Calculations with PBEsol in VASP 6.6.1 are used to locate the pressure at which Na2O (antifluorite) has a Poisson's ratio of 0.286, within 0.003. Calculations are available only at 0, 2.5, 5 and 7.5 GPa.

Beginning at 5 GPa, the calculation returns 0.271. The value falls short of the target, but one run alone does not reveal the direction to go. A second run at 7.5 GPa gives 0.287. With this result inside the tolerance, the search is complete. An interpolation between the calculated points puts exactly 0.286 at about 7.34 GPa.